At what strain along [11-20] under uniaxial stress does the volume per atom of CdPbSe2 (P6_3mc) reach 30.20 Å³, within 0.03 Å³? Calculations with r2SCAN in VASP 6.6.1 answer the question. The calculations could be run only at -4.5, -3, -1.5 and 0 %.

At 0 %, the first calculation yields 30.55 Å³. So far the value is too high. Physics tells us that stretching a crystal usually gives it more volume. That points the search toward −1.5 %. The run there gives 30.40 Å³. Drawing a straight line through the last two results points to about −3.5 %. The closest setting we can use is −3 %. It gives 30.22 Å³. That counts as a match for 30.20 Å³. The search stops after three runs.